This search asks which of 14 films that contain oxygen has an electron affinity of 3.17 eV, within 0.10 eV. We calculate the electron affinity with PBE in GPAW, one candidate at a time.

The table below shows the band gap of each candidate, as found in earlier calculations.

| candidate | crystal structure | film | band gap (eV) |
|---|---|---|---|
| Zr2SnO6(010) | – | 8 Å, Sn at the surface | 1.692 |
| CdSnO3(001) | C2/m | 7.2 Å | 1.279 |
| NbAlO4(010) | Cmmm | 6.6 Å | 2.883 |
| MgSiO3(100) | C2/m | 12.6 Å | 4.512 |
| ZnGeO3(11-20) | R-3 | 10.1 Å | 1.694 |
| SnCO4(100) | I-4 | 4.8 Å | 2.006 |
| NaSbO3(10-11) | R-3 | 4.5 Å | 2.359 |
| Tl6TeO6(0001) | R-3 | 11.2 Å | 1.722 |
| Mg3ZnO4(010) | C2/m | 6.0 Å | 1.504 |
| GaPO4(100) | I-4 | 10.0 Å | 3.154 |
| PbCO3(001) | Pnma | 17.1 Å | 3.239 |
| ZrSiN2O(010) | Cc | 5.7 Å | 2.418 |
| Si3GeO8(010) | Cmmm | 9.1 Å | 2.169 |
| GeO2(001) | rutile | 4.4 Å | 0.485 |

For films that contain oxygen, earlier results link a larger band gap to a smaller electron affinity in most cases, and the choice of the next candidate follows this trend. We start with SnCO4(100), whose electron affinity comes out as 5.72 eV. That is too high, so the next candidate has a larger band gap: MgSiO3(100), at 4.512 eV. It gives 3.19 eV. This crystal reaches the target of 3.17 eV within the tolerance, and the search stops.